Which strain along [1-100] under uniaxial stress gives Ni (hcp) a uniaxial stress of 4.058 GPa, within 0.400 GPa? To find out, we ran PBEsol calculations in VASP at several settings. The calculations are restricted to the following settings: -1.6, -0.8, +0.8 and +1.6 %.

The initial setting is −0.8 %, and it gives −2.312 GPa.

Because more stretching needs more tensile stress, a result that is too low tells us which side of the range to try next. We therefore choose +1.6 % and obtain 4.224 GPa. Since this matches the target of 4.058 GPa within the tolerance, no further runs are needed.